In this example we search for a value of the shear strain between [100] and [010]. At that value, the band gap of Ga6SbAs3P2 (Cm) should be 0.475 eV, give or take 0.010 eV. We use r2SCAN in VASP 6.6.1 for every run. Keep in mind that only a few settings are available. They are 0, +2.25, +4.5 and +6.75 %.

First we try +2.25 %. We obtain 0.543 eV. The target is lower than this. With only one run, the direction is unknown. So we also calculate at 0 %, which yields 0.561 eV.

This step made things worse. We try the opposite side instead, at +4.5 %. There we obtain 0.499 eV. From the last two runs, a linear estimate gives about +6.2 %. The nearest available setting is +6.75 %. It yields 0.445 eV. No setting hits the target this time. The neighbours +4.5 % and +6.75 % give results on either side of 0.475 eV. Neither is within the tolerance. The nearer one is +4.5 %, at 0.499 eV. If we join the two results with a straight line, it reaches the target at about +5.5 %.

The table below lists every run described above, in the order in which it was made.

| strain (%) | band gap (eV) |
|---|---|
| 2.25 | 0.543 |
| 0 | 0.561 |
| 4.5 | 0.499 |
| 6.75 | 0.445 |